# Identification of a crystal with a specified effective hole mass among crystals of three elements

The effective hole mass of 8 crystals of three elements is computed candidate by candidate at the LDA level in CP2K until a value of 1.2 mₑ within 0.1 mₑ is obtained. Structural relaxation was performed separately, using HSE06, before the properties were computed. Below, the candidates are given with the minimum direct gap known from earlier calculations.

```
candidate         minimum direct gap (eV)
CdSiP2 (I-42d)                       1.28
MgHgTe2 (I-42d)                      0.65
SnPb3O6 (R-3)                        1.31
Cd5S4O (I-4m2)                       0.43
Ga2In3P5 (I-4m2)                     0.61
Zn2HgS3 (P1)                         0.85
GaAlSb2 (I-42d)                      0.63
Ga4InP5 (R3m)                        0.85
```

Candidates are selected on the basis that, for crystals of three elements, earlier results mostly link a larger minimum direct gap with a larger effective hole mass.

Cd5S4O is calculated first and gives 0.2 mₑ. The value falls short of the target, so a candidate with a larger minimum direct gap is chosen. For SnPb3O6 (1.31 eV), 1.2 mₑ is obtained. This crystal is therefore the one sought, and the search was ended after two runs.